Task: find which of 12 crystals of space group R-3m has a minimum direct gap of 4.22 eV, within 0.10 eV. The minimum direct gap is calculated for one candidate at a time with MS2 in GPAW. Relaxation of the structures had been done separately with PBEsol. The mean atomic mass is already known for all candidates and is listed as follows.

| candidate | mean atomic mass (u) |
|---|---|
| CuScO2 | 35.1 |
| NaIF2 | 47.0 |
| Sr2NCl | 56.2 |
| RbLuO2 | 73.1 |
| GaCuO2 | 41.3 |
| NaRhO2 | 39.5 |
| TlBiTe2 | 167.1 |
| MgSnSe2 | 75.2 |
| Sr2IN | 79.0 |
| NaClF2 | 24.1 |
| CuInS2 | 60.6 |
| KYS2 | 48.0 |

Guiding rule, from earlier results for crystals of space group R-3m: the mean atomic mass and the minimum direct gap mostly move in opposite directions, so a higher mean atomic mass points to a smaller minimum direct gap.

Run 1: Sr2IN, 2.07 eV. The value falls short of the target. Next is NaClF2, which has a lower mean atomic mass (24.1 u). Result: 4.17 eV. This is the crystal that was looked for, and the search ends.